MnSiN2 (Pna2_1): the biaxial strain in the (010) plane that gives a chosen band gap

The band gap of MnSiN2 (Pna2_1) is to be brought to 2.854 eV, within 0.009 eV, by choosing the biaxial strain in the (010) plane. The calculations use VASP with LAK. Relaxation of the crystal structures had been done with r2SCAN before the present calculations. Calculations can be done at -1, -0.5, 0, +0.5 and +1 % and at no other setting.

The first run, at 0 %, gives 2.812 eV. With the value too low and the direction unknown after one run, the next run is at +1 %. It yields 2.894 eV. By a linear estimate from the last two runs, the target lies at about +0.51 %. The next run is at +0.5 %, the nearest available setting, and gives 2.851 eV. This is within the tolerance, and the search ends.